### Finding the biaxial strain in the (0001) plane for a set mean nearest-neighbour distance in Ag3AsSe3 (R3c)

The search varies the biaxial strain in the (0001) plane until the mean nearest-neighbour distance of Ag3AsSe3 (R3c) matches 2.5054 Å within 0.0004 Å, using PET-OMat-S+D3(BJ) in UPET. Runs are possible at 0, +0.75, +1.5 and +2.25 % only.

The first run, at 0 %, gives 2.4998 Å. So far the result is too low, and stretching a crystal usually moves its atoms apart. The next run therefore uses +1.5 % and yields 2.5056 Å. This meets the target of 2.5054 Å within the tolerance, so no further run follows.